For Li3NbS4 (P-43m) we set out to find the share of S replaced by Te at which its Debye temperature reaches 163.2 K, within 4.0 K, by calculation with PBEsol in GPAW. Our runs are restricted to 0, 25, 50 and 75 %, which means any answer must come from among these points.

We began at 0 % and obtained 204.8 K.

Since the first result was too high and had come from a setting at the edge of the range, every remaining candidate lay on a single side of it. The search moved to 25 %, and this run gave 164.8 K.

That is close enough to the target of 163.2 K, and no further runs were needed.